Finding the strain along [11-20] under uniaxial stress that gives Nb3W2Mo (P3m1) a chosen uniaxial stress

In this part I wanted to find out at which strain along [11-20] under uniaxial stress the uniaxial stress of Nb3W2Mo (P3m1) reaches −2.6 GPa, within 0.2 GPa. To answer this I ran calculations with PET-OMat-S in UPET. I could only run the calculations at -1.6, -0.8, +0.8 and +1.6 %.

I began with a run at −0.8 %, which gave −1.2 GPa.

The value so far was too high. Since more stretching needs more tensile stress, I moved to −1.6 %, which gave −2.5 GPa. That is close enough to the target of −2.6 GPa, and the search ended after two runs.